### Which of the crystals of space group P4/mmm has the elastic constant C44 we want?

We search 12 crystals of space group P4/mmm for one with an elastic constant C44 of 40.0 GPa, allowing 2.0 GPa either way. Each candidate is calculated on its own, with EAM in LAMMPS. Before we start, it helps to look at the mean nearest-neighbour distance of each candidate. These values come from earlier calculations:

| candidate | mean nearest-neighbour distance (Å) |
|---|---|
| Co9Ni2Pt | 2.501 |
| FeNi6Pd | 2.504 |
| FeAuPt2 | 2.723 |
| Co9PdPt2 | 2.558 |
| FePd6Pt | 2.711 |
| Ni2PdPt | 2.596 |
| Zr2TiAl | 3.044 |
| Ta2Al5Ag | 2.756 |
| Fe5Co2Pd3 | 2.532 |
| FePt2Mo | 2.656 |
| Al5Co | 2.746 |
| TaAl6Cu | 2.800 |

To choose well, we use what earlier results show for crystals of space group P4/mmm, namely that a larger mean nearest-neighbour distance mostly comes with a lower elastic constant C44.

The first candidate is FeAuPt2, which gives 88.3 GPa. The value is above the target. We move to a larger mean nearest-neighbour distance and pick Zr2TiAl, with 3.044 Å, which gives 39.1 GPa. That is the crystal we wanted. The search ends here.